The objective is to find, among 12 crystals of space group P1 that contain oxygen, a crystal whose shear modulus is 54 GPa within 2 GPa. Each candidate is calculated separately with PBE in the unnamed plane-wave code. Earlier calculations provide the volume per atom for each candidate. These values are given in the following table.

```
candidate    volume per atom (Å³)
CaAlGa3O7                   13.70
Y2TaNbO8                    12.20
Li2CuWMoO8                  11.29
Si3GeN4O2                   12.72
SiGe2SnO8                   16.48
In4AsPO10                   13.53
NbVZnCdO7                   14.57
Ca2Al7GaO14                 12.93
TiSi2GeN4O2                 13.82
ScAlGa6O12                  11.09
SiGeSnO6                    15.23
ScInSiGeO7                  12.62
```

Within crystals of space group P1 that contain oxygen, earlier results show a lower shear modulus for most of those with a larger volume per atom. This serves as a guide in choosing among the candidates. The search begins with SiGeSnO6. Its shear modulus is calculated as 20 GPa. To raise the result, the next crystal has a smaller volume per atom: ScInSiGeO7, at 12.62 Å³. Its calculation gives 54 GPa. The crystal sought has thus been found after two runs.